Calculations with PBE in Quantum ESPRESSO are used to find at which biaxial strain in the (001) plane the volume per atom of C (diamond) equals 5.596 Å³, within 0.010 Å³. Calculations are available only at -3, -2, -1 and 0 %.

Starting at 0 %, the result is 5.690 Å³. The value found up to this point is too high. Stretching a crystal usually gives it more volume, so the search moves to -1 %, where the result is 5.590 Å³.

This meets the target of 5.596 Å³ within the tolerance, which ends the search. By interpolation between the runs, the setting for exactly 5.596 Å³ is about -0.94 %.